We seek the biaxial strain in the (001) plane at which Si3GeO8 (Cmmm) attains a minimum direct gap of 3.686 eV to within 0.010 eV, determining it through PBEsol calculations in the unnamed code. In practice this question can only be addressed at -0.8, 0, +0.8 and +1.6 %, since these are the only settings at which runs are possible.

Starting at 0 %, one obtains 3.865 eV. Being too high, the value calls for a second run to find the direction, and at -0.8 % this yields 3.963 eV.

A straight line through the last two runs reaches the target at about +1.46 %, and the nearest available setting, +1.6 %, gives 3.689 eV. This value is within the tolerance of the target, so no further runs were needed, and the search was complete after three runs.